The search concerns MgSe (wurtzite): which strain along [11-20] under uniaxial stress gives a volume per atom of 26.03 Å³, within 0.01 Å³? It is carried out with PBEsol in VASP 6.6.1. Runs can be performed at the following settings only: -2.25, -1.5, -0.75 and 0 %.

The first run is made at 0 %. Result: 26.14 Å³.

The value so far is too high. Since stretching a crystal usually gives it more volume, -1.5 % was run next. It gave 26.03 Å³.

With this, the target of 26.03 Å³ is matched within the tolerance. The search ends here.